This brief searches 14 crystals that contain lead for a minimum direct gap of 2.264 eV within 0.070 eV. Candidates are calculated one by one with revTPSS in VASP. Each structure had first been relaxed with r2SCAN.

The table gives the known mean atomic mass for every candidate.

| candidate | mean atomic mass (u) |
|---|---|
| ScTaPb2O6 (Pmm2) | 73.63 |
| Hf3SnPb2O9 (P-3m1) | 80.84 |
| LuTaPb2O6 (P4/mmm) | 86.63 |
| BaZr2PbO6 (I-42m) | 62.30 |
| ZrTiPb2O6 (P4/mmm) | 64.95 |
| ZrAl2PbO6 (I-42m) | 44.84 |
| HfTi2Pb3O9 (Pm) | 69.32 |
| Pb4SeS3 (Pmmm) | 125.49 |
| ZrSnPb2O6 (P4/mmm) | 72.03 |
| Cs2SnPbBr6 (Fm-3m) | 107.12 |
| Zn4Cd2SnPbTe8 (Pm) | 114.57 |
| CdPbTeSe (R3m) | 131.55 |
| Sr2HfPbO6 (Fm-3m) | 65.69 |
| CrPb2O5 (C2/m) | 68.30 |

Earlier results for crystals that contain lead show that those with a higher mean atomic mass mostly have a smaller minimum direct gap, which guides the choice. First comes Zn4Cd2SnPbTe8. Its minimum direct gap is 1.359 eV. As the value is below the target, LuTaPb2O6 is chosen next for its lower mean atomic mass of 86.63 u. It yields 1.345 eV. LuTaPb2O6 runs against the expected trend and moves away from the target. Other factors besides the mean atomic mass play a part. The search continues. As the value is below the target, ZrTiPb2O6 is chosen next for its lower mean atomic mass of 64.95 u. It yields 2.233 eV. The result is close enough to the target, and the search among crystals stops here.